So, for TiMnO3 (R-3), we're looking for the biaxial strain in the (0001) plane where the effective hole mass comes out at 1.709 mₑ, within 0.040 mₑ. Each run is a PBEsol calculation in GPAW 26.7.0. Our options for the calculation are -4.5, -3, -1.5 and 0 %. Any answer has to be one of these.

Our first run is at 0 %, and it returns 2.221 mₑ. Look at where we started: an end of the range, and the value was already too high. Only one direction is left, so we go to -1.5 %, which gives 1.968 mₑ. From a linear estimate based on the last two runs, the target should be near -3.0 %, so the next run is at -3 %, the nearest available, giving 1.684 mₑ. So we are within the tolerance of the target and can stop here.